## Finding the pressure that gives TaVS5 (I4mm) its wanted mean nearest-neighbour distance

For TaVS5 (I4mm), we search for the pressure that brings the mean nearest-neighbour distance to 2.2129 Å, within 0.0020 Å. Each run uses PBE in GPAW 26.7.0. The available runs use 0, 1, 2 and 3 GPa, and nothing lies in between.

A first run at 0 GPa returns 2.2404 Å. So far the value is too high. We know that pressure usually brings the atoms closer together. This points to 1 GPa as the next setting, and it yields 2.2265 Å. The last two runs, joined by a straight line, point to about 2.0 GPa. At 2 GPa, the nearest available setting, we find 2.2135 Å. This lies within the tolerance, so the search stops after three runs.

The following table collects all the runs from this section in the order of calculation.

| pressure (GPa) | mean nearest-neighbour distance (Å) |
|---|---|
| 0 | 2.2404 |
| 1 | 2.2265 |
| 2 | 2.2135 |